We seek the strain along [0001] under uniaxial stress for which the mean nearest-neighbour distance of Co3Ge2S2 (R-3m) equals 2.275 Å within 0.001 Å. The calculations are done with PET-OMat-S using UPET. Only the settings -2.4, -1.2, 0, +1.2 and +2.4 % were available for the runs.

Run one is at 0 %, with a result of 2.270 Å. The result so far is too low. It is known that stretching a crystal usually moves its atoms apart. The next run therefore uses +1.2 %. It gives 2.275 Å. The result is within the tolerance. No further runs are needed.